# The lattice parameter c of BaTaO3 (cubic perovskite) as a function of share of Ba replaced by Ca

The aim was to find the share of Ba replaced by Ca at which the lattice parameter c of BaTaO3 (cubic perovskite) came to 7.076 Å, within 0.008 Å. The runs used PBEsol in VASP. Only a fixed set of settings was available for the simulations: 0, 33.3, 66.7 and 100 %.

Starting at 66.7 %, the calculation returned 6.957 Å. The first value was too low. Without knowing which way to move, we ran a second calculation at 0 %, which gave 7.076 Å. That settled it. The result lay within the tolerance, and two runs had been enough.